# Log: ionisation energy of MgBe2As2 (P-3m1) as a function of thickness of a film with (11-20) faces

I am searching for the thickness of a film with (11-20) faces that brings the ionisation energy of MgBe2As2 (P-3m1) to 4.586 eV, within 0.040 eV. Each run is a PBEsol calculation in the unnamed plane-wave code. The settings open to me are 3.8, 7.5, 11.3 and 15.1 Å, and nothing else.

Starting at 7.5 Å, I get 4.838 eV. The value is above the target. To find out which way to move, I ran 15.1 Å, which gives 4.449 eV. Target bracketed by 7.5 Å and 15.1 Å. Next run at 11.3 Å, in between: 4.579 eV. Close enough to 4.586 eV. Search done.